## Determination of the biaxial strain in the (110) plane that gives SrS (rock salt) the required density

This section describes a search for the biaxial strain in the (110) plane that brings the density of SrS (rock salt) to 3.42 g/cm³, within 0.01 g/cm³. All runs use PET-MAD-S 1.6 in UPET 0.3.1. Runs can be carried out at 0, +1.2, +2.4 and +3.6 % only.

At 0 %, the starting point, the calculation returns 3.59 g/cm³.
At this stage the result is too high. It is known that stretching a crystal usually lowers its density. The search therefore moves to +2.4 %, where the calculated value is 3.48 g/cm³.
A linear estimate based on the last two results places the target near +3.7 %. The run is made at the closest available setting, +3.6 %, and yields 3.42 g/cm³.
This result is within the tolerance, and the search ends after three runs.